Of 9 crystals of three elements, we looked for one with a Fermi velocity of 3.778 ×10⁵ m/s to within 0.100 ×10⁵ m/s, calculating the Fermi velocity with PBEsol in SIESTA for one candidate at a time. Values of volume per atom for all candidates were already available from earlier calculations:

```
candidate  structure  volume per atom (Å³)
MnFePd2        I-4m2                13.773
AlInTe2         R-3m                27.957
TiVGe2          Pmmm                14.890
ZrAlPd2      Heusler                16.295
Hf2GaC          R-3m                15.888
AlCuRu          I4mm                12.940
FeCoNi          P3m1                10.672
TaCo2Rh       P4/mmm                12.532
BaLu2Hf        P-6m2                29.080
```

For crystals of three elements, a larger volume per atom had mostly come with a higher Fermi velocity in earlier results, so the search followed that trend.

The Fermi velocity of ZrAlPd2, the first candidate, was 4.292 ×10⁵ m/s. Since the result was too high, we chose MnFePd2, with a smaller volume per atom of 13.773 Å³. It gave 3.305 ×10⁵ m/s. A linear estimate from the last two results gave a volume per atom of about 14.982 Å³. The closest remaining candidate was TiVGe2 (14.890 Å³), which gave 3.725 ×10⁵ m/s. That matched the target of 3.778 ×10⁵ m/s, so the search stopped after three runs.